## Selection of a crystal by work function from films with (010) faces that contain silicon

The aim is to find which of 10 films with (010) faces that contain silicon has a work function of 3.88 eV, within 0.07 eV. The work function is calculated with PBE in VASP 6.6.1, one candidate at a time. From earlier calculations, the candidates have the following mean nearest-neighbour distances.

| candidate | crystal structure | film | mean nearest-neighbour distance (Å) |
|---|---|---|---|
| ZrSi(010) | Pnma | 7.6 Å | 2.56 |
| LaSi(010) | Pnma | 8.0 Å | 2.77 |
| W3MoSi8(010) | Immm | 11.8 Å | 2.57 |
| NiSi(010) | Pnma | 5.1 Å | 2.27 |
| HfPtSi(010) | Pnma | 5.9 Å | 2.53 |
| ZrHfSi2(010) | Pmc2_1 | 15.9 Å | 2.58 |
| LaTiSi2(010) | Pmc2_1 | 18.9 Å | 2.61 |
| ScNbSi4(010) | Amm2 | 5.5 Å | 2.54 |
| VCoSi(010) | Pnma | 3.6 Å | 2.25 |
| SiC(010) | Cm | 5.6 Å | 1.69 |

For films with (010) faces that contain silicon, earlier results show that a larger mean nearest-neighbour distance mostly goes with a smaller work function, and the choice of candidates follows this. We start with W3MoSi8(010), which gives 4.47 eV. Too high, so we move to a larger mean nearest-neighbour distance: LaSi(010), with 2.77 Å, gives 2.86 eV. Linear estimation from the last two results suggests a mean nearest-neighbour distance near 2.64 Å. Among the remaining crystals, LaTiSi2(010) with 2.61 Å is closest and gives 2.67 eV. Against the rule of thumb, LaTiSi2(010) moved the result away from the target. The mean nearest-neighbour distance is not all that counts, and the search goes on. Since the value falls short of the target, ZrHfSi2(010) follows, with a smaller mean nearest-neighbour distance (2.58 Å) and a result of 3.86 eV. The result meets the target of 3.88 eV within tolerance, and the search ends with this crystal after four runs.